We seek, among 12 crystals of four elements, a crystal with a density of 6.554 g/cm³ to within 0.300 g/cm³. Each candidate is calculated in turn with PBEsol, using VASP. Each candidate's mean atomic mass is known beforehand, as the following table shows.

```
candidate          mean atomic mass (u)
GaBPN (P3m1)                      31.38
CoNiPtRu (Pmmm)                  103.44
Al2In2Bi3P (Pmm2)                117.69
GePbN2O (Cm)                      64.77
Al4InSb2P3 (Cm)                   55.92
CaCdS2O8 (Amm2)                   28.72
Ca2Sn2Te3Se3 (Cm)                 93.73
Mg3Zn3Se2S4 (Cm)                  46.27
KTiSn2O6 (Amm2)                   42.04
SnPbB2O6 (R-3)                    44.35
TiTa2CN2 (P-6m2)                  74.97
LiTi2InO6 (R3)                    31.35
```

For crystals of four elements, earlier results suggest a simple guide: a higher mean atomic mass usually comes with a higher density. The choice of candidates follows this rule. We begin with SnPbB2O6, for which the calculation gives 6.087 g/cm³. Since the result falls short of the target, we turn to a higher mean atomic mass and take Mg3Zn3Se2S4, with 46.27 u, which gives 4.069 g/cm³. That Mg3Zn3Se2S4 moves the result away from the target runs against the rule of thumb and indicates that more than the mean atomic mass is involved. The search continues from here. Being too low, this points towards a higher mean atomic mass. The candidate GePbN2O, with a mean atomic mass of 64.77 u, gives 6.540 g/cm³. This is the crystal that was sought, and the search ends here.